Searching among crystals that contain barium for a target band gap

We screen 12 crystals that contain barium for a band gap of 1.8 eV, allowing 0.1 eV, with sequential PBEsol calculations in the unnamed plane-wave code. Earlier calculations give the following values of formation energy for the candidates.

| candidate | formation energy (eV/atom) |
|---|---|
| BaZnO2 (Cmcm) | -2.0978 |
| BaNiS3 (P6_3/mmc) | -1.0021 |
| Ba3ZrSn2O9 (P4/mmm) | -2.6701 |
| Ba2SrTi3O9 (P4/mmm) | -3.2331 |
| Ba2TiNbO6 (P4/mmm) | -3.1100 |
| BaWS4 (I4_1/a) | -1.0271 |
| BaSrZrTiO6 (Pm) | -3.2836 |
| Ba2ZnAsN (P2_1/m) | -0.7990 |
| BaSnS2 (P2_1/c) | -1.3609 |
| BaRh2As2 (I4/mmm) | -0.8427 |
| Ba2ZrTaO6 (Fm-3m) | -3.1937 |
| BaSrZr2O6 (R3m) | -3.3502 |

The choice of candidates follows a trend seen in earlier results for crystals that contain barium. In these, a higher formation energy usually comes with a smaller band gap.

For Ba3ZrSn2O9, the first candidate, the calculation gives 1.6 eV. Since the result is too low, the next candidate has a lower formation energy. Ba2ZrTaO6 (-3.1937 eV/atom) gives 0.0 eV. The result for Ba2ZrTaO6 moves away from the target, against the rule of thumb, so the formation energy is not all that counts. We continue the search. To bring the value up, we move to BaSrZr2O6, which has a lower formation energy (-3.3502 eV/atom). Its result is 3.3 eV. From a straight line through the two most recent results, the target corresponds to a formation energy of about -3.2791 eV/atom. The closest remaining crystal is BaSrZrTiO6 (-3.2836 eV/atom), with a result of 2.5 eV. To bring the value down, we move to Ba2SrTi3O9, which has a higher formation energy (-3.2331 eV/atom). Its result is 1.8 eV. This crystal fulfils the criterion, which concludes the search.